The search covers 13 crystals of space group I4/mmm for an effective electron mass of 1.201 mₑ, within 0.040 mₑ. Each candidate is run separately with r2SCAN in the unnamed code.

From earlier calculations, the candidates have the following band gaps:

| candidate | band gap (eV) |
|---|---|
| Sr3Ti2O7 | 2.345 |
| CaO2 | 3.625 |
| Li2La2Si3O10 | 3.231 |
| Pb8Te4Se3S | 0.374 |
| Sr3Al2O6 | 2.640 |
| YBiSbBrO4 | 1.413 |
| K3Na2Br5 | 4.802 |
| CaS2 | 1.493 |
| Sc3Ga2N5 | 0.841 |
| Ba4Zr2SnPbO12 | 1.760 |
| Y2NiO4 | 1.085 |
| Ba3In2O6 | 1.378 |
| Cs2Pb2IBr5 | 1.898 |

Since a larger band gap has mostly meant a larger effective electron mass for crystals of space group I4/mmm in earlier results, the next candidate is picked by its band gap. Starting with CaO2, the calculated effective electron mass is 1.314 mₑ. This is too high. The next candidate should have a smaller band gap. Li2La2Si3O10, at 3.231 eV, gives 1.205 mₑ. That matches the target of 1.201 mₑ, so this is the crystal sought, found after two runs.